Calculations with MACE-MPA-0 in MACE search 14 crystals of space group C2/m for a maximum zone-centre phonon frequency without LO shift of 210.09 cm⁻¹, within 30.00 cm⁻¹. One candidate is calculated at a time.

For each candidate, the volume per atom was calculated earlier. These values appear below.

```
candidate,volume per atom (Å³)
Cr2GaAuO4,12.7
MgNb2O6,13.0
LaLuO3,14.8
Ta2Mo3,16.7
TaW6,16.3
Ti2Mo5,15.9
NiAg2Hg,17.1
Sr4ScNbS8,25.8
Mo6C5,11.4
Mg4ZrHfO8,12.1
Si3CO8,8.1
Co4NiPdGe2O8,11.0
TaNb4N5,11.1
Ta6WB7,12.0
```

For crystals of space group C2/m, earlier results link a larger volume per atom with a lower maximum zone-centre phonon frequency without LO shift in most cases. The choice of the next candidate followed this rule.

The first candidate is Mo6C5. Its maximum zone-centre phonon frequency without LO shift is 707.91 cm⁻¹. This exceeds the target. NiAg2Hg is chosen next, since its volume per atom of 17.1 Å³ is larger. The result is 172.00 cm⁻¹. A straight line through the two latest results points to a volume per atom near 16.7 Å³. Ta2Mo3 has a volume per atom of 16.7 Å³, the closest among those left. The result is 219.05 cm⁻¹. This crystal is therefore the one sought.